# AlSb (wurtzite): control of the mean nearest-neighbour distance by variation of the biaxial strain in the (0001) plane

The question addressed here is which biaxial strain in the (0001) plane yields a mean nearest-neighbour distance of 2.7004 Å for AlSb (wurtzite), within 0.0010 Å. It is answered by PBE calculations in GPAW 26.7.0. The settings accessible to the calculations are restricted to -0.5, 0, +0.5 and +1 %.

At 0 %, a value of 2.6895 Å is obtained. The last value was found to be too low. This points to the side of +0.5 %, because stretching a crystal usually moves its atoms apart, and a value of 2.6982 Å was obtained with that setting. Since the last step was in the right direction but insufficient, the setting is moved on to +1 %, giving 2.7035 Å. No setting was found within the tolerance. The target, 2.7004 Å, falls between the values for the neighbouring settings +0.5 % and +1 %, of which +0.5 % comes closest with 2.6982 Å. A straight line between them gives the target at approximately +0.71 %.